The aim is to find the pressure at which NiPtRu2 (P2/m) has a lattice parameter a of 4.54 Å, to within 0.01 Å. Runs are made with PBE in VASP 6.6.1. The calculations are limited to 0, 3, 6 and 12 GPa, and no other settings are possible.

Run 1 is at 0 GPa. It gives 4.60 Å. The value so far is too high. Since pressure usually shortens the lattice parameters, the next setting should lie on the side that corrects this, so the next run uses 6 GPa. It gives 4.57 Å. From the last two results, a straight line meets the target at roughly 12.0 GPa. The run at 12 GPa, the closest available, gives 4.54 Å. That is close enough to the target 4.54 Å, and the search ends after three runs.